The task is to find the pressure at which TiPt3Si4 (Pm) has a lattice parameter b of 3.5004 Å. A deviation of 0.0030 Å is allowed. Each run uses PET-OMAD-S in UPET. The calculations can be done only at 0, 1.5, 3, 4.5 and 6 GPa.

The first setting tried is 0 GPa. It yields 3.5337 Å.

Our value is too high. It is known that pressure usually shortens the lattice parameters. This points to 3 GPa as the next setting. With 3 GPa, the value is 3.5013 Å.

This result matches 3.5004 Å within the tolerance. So the search is complete.